I looked for the pressure that brings the mean nearest-neighbour distance of AlAs (zinc blende) to 2.427 Å, within 0.003 Å, using PBE+D3 in VASP. For reference, the setup only allows runs at 0, 2, 4 and 6 GPa.

The first setting tried is 6 GPa, which gives 2.408 Å.

The current value is too low, and pressure usually brings the atoms closer together. That makes 4 GPa the sensible next step. It gave 2.426 Å.

That's within the tolerance, so the search is done.